# Matching a set minimum direct gap for WMoS4 (C2/m) by varying the number of layers

Runs with HSE06@PBE in GPAW 26.7.0 are used to determine the number of layers at which WMoS4 (C2/m) has a minimum direct gap of 2.18 eV, within 0.02 eV. The geometries come from an earlier relaxation with PBE+D3(BJ). The settings open to calculation are limited to 1, 2, 3 and 4 layers.

The first run, at 1 layer, gives 2.35 eV. With the first result too high at an end of the range, only one side of the settings was left to try. Setting 3 layers came next and yielded 2.07 eV. The results at 1 layer and 3 layers bracket the target. A run at 2 layers, which lies between them, gives 2.17 eV. This lies within the tolerance, so the search ends here.

All runs described above are listed below in the order in which they were carried out.

| layers | minimum direct gap (eV) |
|---|---|
| 1 | 2.35 |
| 3 | 2.07 |
| 2 | 2.17 |